### Finding the share of C replaced by Ge that gives SiC (zinc blende) a chosen volume per atom

Our question is at what share of C replaced by Ge the volume per atom of SiC (zinc blende) reaches 10.3 Å³, allowing a tolerance of 0.6 Å³. To answer it, we run calculations with r2SCAN in VASP 6.6.1. Only 0, 25, 50, 75 and 100 % are available as settings for the runs, and any answer must be chosen from among them.

A first run at 100 % gives us 21.3 Å³. Since the first run sat at the edge of the available settings and its value was too high, all remaining candidates lie on one side. Of these, 75 % comes next, and it gives 18.0 Å³. From a linear estimate based on the latest two runs, the target should be reached at about 17 %. We choose 25 % as the nearest setting and obtain 12.6 Å³. Using a straight line through the last two points, we estimate that the target lies at about 4 %. The run at 0 %, the nearest available setting, yields 10.3 Å³. This is close enough to 10.3 Å³ to count as a match, so no further runs are needed. In total we made four runs.